Among 10 films with (100) faces that contain fluorine, I'm looking for one whose surface energy comes to 0.40 J/m², within 0.02 J/m². Method: PET-OMat-S in UPET, one candidate per run. From earlier calculations, the mean nearest-neighbour distance of each candidate is already known:

```
candidate     crystal structure    film  mean nearest-neighbour distance (Å)
SrAgSF(100)              P4/nmm   8.1 Å                                 2.47
SrBrF(100)               P4/nmm  10.4 Å                                 2.70
Li2CrF6(100)           P4_2/mnm   4.6 Å                                 1.79
AlFeF5(100)                Immm   9.0 Å                                 1.83
MgFeF4(100)                Cmmm  13.3 Å                                 2.02
BaCdSbF(100)             P4/nmm   4.6 Å                                 2.71
SrZnPF(100)              P4/nmm   6.1 Å                                 2.39
MnCoF4(100)                Cmmm   6.7 Å                                 2.03
YOF(100)                 P4/nmm   7.6 Å                                 2.19
LiFeF4(100)                Cmmm   9.7 Å                                 1.89
```

Among films with (100) faces that contain fluorine, a larger mean nearest-neighbour distance has mostly gone with a lower surface energy in earlier results, so the search uses that as a guide.

The first run is for SrZnPF(100): 0.72 J/m².

That's too high, so next is a crystal with a larger mean nearest-neighbour distance: BaCdSbF(100), at 2.71 Å. It gives 0.40 J/m².

This result fits, so this crystal is the answer and the search ends.